# Finding the thickness of a film with (0001) faces that gives Li (R-3m) a chosen work function

The task: find the thickness of a film with (0001) faces at which the work function of Li (R-3m) comes to 3.451 eV, within 0.004 eV. The runs use PBEsol in ABINIT. Only a limited set of settings is available. It consists of 5, 7.4, 14.9 and 22.3 Å.

First try: 22.3 Å. This gives 3.302 eV. The first run used the setting at one end of the range. Its result was too low. Only settings on one side remain, so 14.9 Å comes next. It gives 3.320 eV.

Right direction, too short a step. We go on to 5 Å and get 3.449 eV. The result matches 3.451 eV within the tolerance. We stop here.